# Matching a target formation energy among crystals of three elements

We look for a formation energy of -2.936 eV/atom, within 0.050 eV/atom, among 10 crystals of three elements. Each candidate is calculated in turn with PBEsol in VASP.

Each candidate's mean atomic mass is known beforehand:

```
candidate                  mean atomic mass (u)
Ta2WC3 (P-3m1)                            96.96
MgSnSe2 (Pm)                              75.24
CoNi3Si8 (Pm-3m)                          38.31
Hf3Si3P8 (C2)                             61.97
CaPbO3 (cubic perovskite)                 59.05
Ag3ClF2 (I4/mmm)                          66.18
Li2La2Ge3 (Cmcm)                          72.80
MgTiO3 (Imma)                             24.03
MgSnN2 (R-3m)                             42.76
HfTiMo2 (P2/m)                           104.56
```

Earlier results for crystals of three elements show that those with a higher mean atomic mass mostly have a higher formation energy. This guides the choice of the next candidate. First calculated: HfTiMo2, giving 0.000 eV/atom. The result is too high. We move to a crystal with a lower mean atomic mass, MgTiO3 (24.03 u), which gives -2.966 eV/atom. So this crystal meets the target -2.936 eV/atom, and no further candidates need to be checked.